Which of 10 crystals of four elements has a minimum direct gap of 1.16 eV, within 0.10 eV? The minimum direct gap is calculated for one candidate at a time, with rev-vdW-DF2 in CP2K. The structures used here were obtained beforehand by relaxation with PBEsol.

The candidates are listed below together with their known mean atomic mass.

| candidate | structure | mean atomic mass (u) |
|---|---|---|
| Ta3NbSe16I2 | F222 | 97.87 |
| Ga5Sb2AsP2 | Cm | 72.90 |
| YSc2Ga2N5 | Immm | 38.83 |
| CsRb5Au2Ge8 | Pmm2 | 95.95 |
| BaZnAsF | P4/nmm | 74.16 |
| Mg2Pb2SeS3 | P3m1 | 79.77 |
| ScAlBN3 | P3m1 | 20.79 |
| Li2CdSnS4 | Pmn2_1 | 46.66 |
| BaTiB2O6 | R-3 | 30.28 |
| Cu8SeSO2 | F-43m | 54.28 |

The choice was guided by earlier results for crystals of four elements, in which the minimum direct gap is mostly smaller where the mean atomic mass is higher.

The first candidate is Ta3NbSe16I2, and its minimum direct gap comes out as 0.22 eV.

Since the value is too low, a candidate with a lower mean atomic mass is chosen. BaZnAsF (74.16 u) gives 0.18 eV.

For BaZnAsF, the value moves away from the target, which shows that the mean atomic mass is not the only factor. The search is continued nonetheless. A crystal with a lower mean atomic mass is required, as the last value is too low. Li2CdSnS4, whose mean atomic mass is 46.66 u, yields 2.01 eV.

A straight line through the last two results puts the target at a mean atomic mass of about 59.43 u. Of the remaining candidates, Cu8SeSO2 comes closest with 54.28 u, and it gives 1.15 eV.

The target of 1.16 eV is matched within the tolerance by this crystal, and the search was closed after four runs.